Which of 11 crystals of space group I-4m2 has an elastic constant C11 of 176 GPa, within 10 GPa? To answer this, PBEsol calculations are run in the unnamed plane-wave code on one candidate after another. The mean nearest-neighbour distance of each candidate, known from earlier calculations, is listed in the table below.

| candidate | mean nearest-neighbour distance (Å) |
|---|---|
| InAgAu2 | 2.89 |
| InNiAu2 | 2.83 |
| Ga3In2Sb5 | 2.69 |
| Ga2InN3 | 1.99 |
| AlGa2In2P5 | 2.41 |
| ZrHfGe2O8 | 1.81 |
| NbAl2Ni | 2.67 |
| Ga2InAs3 | 2.49 |
| LaTaGe2O8 | 1.84 |
| Mg2Cd3Se5 | 2.60 |
| GaIn2Bi3 | 2.83 |

Among crystals of space group I-4m2, earlier results show that those with a larger mean nearest-neighbour distance mostly have a lower elastic constant C11. This trend guided the choice of candidates.

Starting with InAgAu2, the calculated elastic constant C11 is 151 GPa. This is too low, so a crystal with a smaller mean nearest-neighbour distance is tried next: InNiAu2, whose mean nearest-neighbour distance is 2.83 Å. It gives 174 GPa. With this result the search is complete: this crystal is the one that was looked for, and it took two runs to find it.